Question: at which biaxial strain in the (001) plane does the in-plane stress of Cs2PdI6 (I4/mmm) reach -0.200 GPa, within 0.030 GPa? We answer this with PBEsol calculations in GPAW. Only the settings -1, -0.5, +0.5 and +1 % are available for runs.

Starting point: -1 %. This gives -0.366 GPa. The search stands at a value that is too low. It is known that more stretching needs more tensile stress. Following that, the next setting is +0.5 %. It gives 0.166 GPa. Drawing a straight line through the last two results gives about -0.53 %. The next run is at -0.5 %, the nearest option. The result is -0.179 GPa. This matches -0.200 GPa within the tolerance. No further runs are needed.